**Searching crystals that contain cobalt for a target density of states near the Fermi level**

Among 11 crystals that contain cobalt, we want the one that reaches a density of states near the Fermi level of 0.844 states/eV per atom, within 0.040 states/eV per atom. We compute the density of states near the Fermi level with revPBE in Elk, one crystal after another. We take the crystal structures as relaxed beforehand with PBEsol, and compute everything here on top of them.

We start with what we have, the mean atomic mass of every candidate:

```
candidate    structure  mean atomic mass (u)
CoRh              R-3m                  80.9
CoSi          P6_3/mmc                  43.5
CoMo2S4           C2/m                  54.2
CoRh           WC type                  80.9
Mn2FeCo           Immm                  56.2
CoSi         CsCl type                  43.5
CoNiB2            Amm2                  34.8
CoSi       zinc blende                  43.5
CoAg              R-3m                  83.4
CoSi         rock salt                  43.5
CoSi         NiAs type                  43.5
```

Here the mean atomic mass helps us. For crystals that contain cobalt, earlier results show that a higher mean atomic mass mostly means a higher density of states near the Fermi level, so we pick candidates accordingly.

Our first calculation, for Mn2FeCo, gives a density of states near the Fermi level of 1.290 states/eV per atom. That is too high, so we pick a crystal with a lower mean atomic mass: CoSi (P6_3/mmc), at 43.5 u, which gives 0.853 states/eV per atom. So this is the crystal we are looking for, and we stop after two runs.